# Tuning the density of Ba4Ta2O9 (P6_3/m) through the biaxial strain in the (0001) plane

This search looks for the biaxial strain in the (0001) plane that gives Ba4Ta2O9 (P6_3/m) a density of 6.78 g/cm³, within 0.02 g/cm³. Each run is a calculation with PBEsol in the unnamed code. The calculations could be run only at -2.4, -1.2, 0, +1.2 and +2.4 %.

The first run, at 0 %, gives 6.73 g/cm³.

The value stands too low at this point. Because stretching a crystal usually lowers its density, the right move is clear. The search goes to −2.4 %. There it finds 6.89 g/cm³.

By a linear estimate, the target lies near −0.8 %. The next run uses the closest setting, −1.2 %. It returns 6.81 g/cm³.

The search stops here with no setting that fits. Neighbouring settings −1.2 % and 0 % give results on either side of 6.78 g/cm³. Neither is within the tolerance. Setting −1.2 % comes closest, with 6.81 g/cm³. Linear interpolation puts the target at around −0.8 %.